Sought here is the biaxial strain in the (0001) plane at which CoCu (P3m1) attains a density of 9.06 g/cm³, within 0.01 g/cm³, as calculated with PET-OMat-S in UPET 0.3.1. At present, runs can be set up at -1, -0.5, 0, +0.5 and +1 % only.

Starting at +0.5 %, the calculation yields 8.91 g/cm³. It is known that stretching a crystal usually lowers its density. As the current value is too low, the next setting is 0 %, and it gives 8.97 g/cm³. Right direction, not far enough. Going further, to -1 %, gives 9.10 g/cm³. A straight line through the last two runs reaches the target at about -0.69 %. The nearest available setting is -0.5 %, which gives 9.04 g/cm³. Although 9.06 g/cm³ lies between the results for -1 % and -0.5 %, two neighbouring settings, neither is within the tolerance, and the search stops without a match. The nearer is -0.5 %, giving 9.04 g/cm³. Linear interpolation between them reaches the target at about -0.67 %.

For reference, the complete set of runs is tabulated here in chronological order.

| strain (%) | density (g/cm³) |
|---|---|
| 0.5 | 8.91 |
| 0 | 8.97 |
| -1 | 9.10 |
| -0.5 | 9.04 |